**The density of crystals of four elements and the search for a target value**

Among 10 crystals of four elements, a crystal with a density of 6.78 g/cm³ is sought, with a tolerance of 0.10 g/cm³. Each candidate is calculated in turn, using PET-MAD-S 1.6 in UPET. The mean atomic mass of each candidate is already known and listed below.

```
candidate    structure  mean atomic mass (u)
MgZn3HgTe5         R3m                 105.9
Zn3Hg2SeS4         R3m                  80.5
GaSnSbS4         I-4m2                  62.6
ZnHgTeSe           R3m                 118.1
AlGa3SbP3         Pmm2                  56.4
ScAl2B3N6         P31m                  17.9
Mg2Zn2HgSe5      I-4m2                  77.5
BaCaTi2O6        Fm-3m                  36.9
MgPb2SeS2         P3m1                  97.0
ScCuNF            P3m1                  35.4
```

Within crystals of four elements, earlier results show a trend. Those whose mean atomic mass is higher mostly have a density that is higher. This trend guides which candidate is taken next.

Beginning with ScCuNF, the calculated density is 4.06 g/cm³.

Since the result is too low, MgZn3HgTe5 is chosen next for its higher mean atomic mass of 105.9 u. It yields 5.70 g/cm³.

Being below the target, this calls for a candidate with a higher mean atomic mass. ZnHgTeSe, at 118.1 u, gives 6.79 g/cm³.

This value is within the tolerance. The search thus ends after three runs with this crystal.